The task is to find a pressure for VB2 (P6/mmm). At that pressure, the c-axis thermal expansion coefficient at 300 K should be 7.84 ×10⁻⁶/K, within 0.10 ×10⁻⁶/K. Calculations with PBEsol in VASP answer this. The settings at which a calculation may be performed are restricted to 0, 5, 10 and 15 GPa.

At 0 GPa, the first run yields 9.29 ×10⁻⁶/K. The first run used a setting at one end of the range. Its result was too high. Only settings on one side remain. The next run uses 5 GPa. It gives 8.57 ×10⁻⁶/K.

Draw a straight line through the last two results. It meets the target near 10.1 GPa. The closest setting is 10 GPa, which gives 7.90 ×10⁻⁶/K. The target is 7.84 ×10⁻⁶/K, and this is within the tolerance. We stop here.